Which of 12 crystals of space group P-3m1 has an elastic constant C44 of 70 GPa, within 6 GPa? The elastic constant C44 is calculated for one candidate at a time. The calculations use PET-OMat-S in UPET 0.3.1.

Each candidate's formation energy comes from an earlier calculation. The table gathers these values.

```
candidate	formation energy (eV/atom)
Ta2Mo	-0.1025
Mg2SnS3	-1.0431
Zr2MoN3	-1.2726
CaMg2N2	-0.8427
SrCaCu2Sb2	-0.6730
Sc5RuN6	-1.5704
Hf3Al2W3C4	-0.4581
Ag5AuSn6	-0.0139
Ta2Nb	-0.0036
ZrHfNbN3	-1.5372
Fe5NiTe6	0.0441
Al3NiCu2	-0.3575
```

The choice is guided by earlier results. In crystals of space group P-3m1, the formation energy and the elastic constant C44 mostly move in opposite directions. A higher formation energy points to a lower elastic constant C44.

The search begins with Fe5NiTe6. The elastic constant C44 is 32 GPa. This lies below the target. A lower formation energy should help. Hf3Al2W3C4 is taken next, with a formation energy of -0.4581 eV/atom. The result is 142 GPa. Draw a straight line through the last two results. It reaches the target near a formation energy of -0.1294 eV/atom. The closest remaining candidate is Ta2Mo, with -0.1025 eV/atom. Its result is 70 GPa. This crystal meets the target of 70 GPa. The search is complete.